Using VASP 6.6.1 with rev-vdW-DF2, we searched for the share of Cl replaced by Br that brought the volume per atom of NaCl (rock salt) to 24.67 Å³, within a tolerance of 0.20 Å³. Only the settings 0, 25, 50, 75 and 100 % were available for the calculations.

At 0 %, the initial run resulted in 22.01 Å³. Since the opening run at an outermost setting fell short of the target, the search continued on the one remaining side, with 25 %, which yielded 23.10 Å³.

A linear estimate based on the last two runs gave about 61 %, and the next calculation was made at the nearest setting, 50 %. It gave 24.15 Å³. Since the last change was in the correct direction but too small, we continued to 75 % and obtained 25.16 Å³. No available setting met the target. The target of 24.67 Å³ lay between the results for 50 % and 75 %, which are neighbouring settings, but neither result fell within the tolerance. The closest was 75 %, with 25.16 Å³. Linear interpolation between the two results placed the target at about 63 %.